**Finding the biaxial strain in its plane that gives GeSnS3 (single layer) a chosen electron affinity**

At which biaxial strain in its plane does the electron affinity of GeSnS3 (single layer) come to 3.57 eV, within 0.01 eV? Calculations with HSE06@PBE in GPAW answer this. The crystal structures were relaxed with r2SCAN before these calculations. Runs are available only at the following settings: 0, +1, +2 and +3 %.

The first calculation is done at 0 % and comes out at 3.37 eV. Since the first value, taken at one end of the available settings, was too low, the remaining candidates all lie on a single side. Next comes +2 %, and it gives 3.47 eV. The last step went the right way but not far enough, so the next run goes further, to +3 %. It gives 3.56 eV. That is within the tolerance of the target, so the search ends after three runs in total.